## The pressure at which Co4Ni5Cu3 (Pmm2) reaches a given volume per atom

The runs below search for the pressure that gives Co4Ni5Cu3 (Pmm2) a volume per atom of 9.821 Å³, allowing 0.040 Å³ either way. They were done with PBEsol in VASP. The data set contains runs for 0, 5, 10, 15 and 20 GPa, and for no other settings.

The search starts at 15 GPa, where the result is 10.001 Å³.
Because pressure lowers the volume per atom, a value that is too high tells us which side to search next. The next setting is 20 GPa, with a result of 9.832 Å³.
This is within the tolerance, and the search ends after two runs.